The minimum optical phonon frequency of crystals that contain aluminium: selection of a crystal with the wanted value

Sought is the crystal among 13 crystals that contain aluminium with a minimum optical phonon frequency of 63.3 cm⁻¹, within 5.0 cm⁻¹. The minimum optical phonon frequency is calculated one candidate at a time with PBEsol in VASP.

Earlier calculations give the following values of bulk modulus for the candidates.

| candidate | bulk modulus (GPa) |
|---|---|
| Al3Ni2Rh (P-3m1) | 183.96 |
| Al2Ga2InSb5 (Imm2) | 50.52 |
| Y2ScAlO6 (P-6m2) | 171.31 |
| AlBBiAs (R3m) | 72.92 |
| AlGa4As4P (Imm2) | 73.02 |
| Al3Sn (Cmmm) | 64.86 |
| YAl2GaN4 (P-42m) | 165.27 |
| KAl2Ga (F-43m) | 38.68 |
| ZnAl4CdO8 (F-43m) | 194.23 |
| ZrAlNi2 (Heusler) | 165.95 |
| LiAlC (half-Heusler) | 133.98 |
| AlGaInP3 (Cm) | 78.97 |
| Nb2AlN (P6_3/mmc) | 207.03 |

The choice is guided by a trend seen in earlier results for crystals that contain aluminium: the bulk modulus and the minimum optical phonon frequency mostly rise together. The search starts with Al3Sn, for which 43.4 cm⁻¹ is obtained. The result is too low. AlGa4As4P, whose bulk modulus is higher at 73.02 GPa, follows and gives 63.0 cm⁻¹. The search among the crystals ends here, since this one fulfils the condition.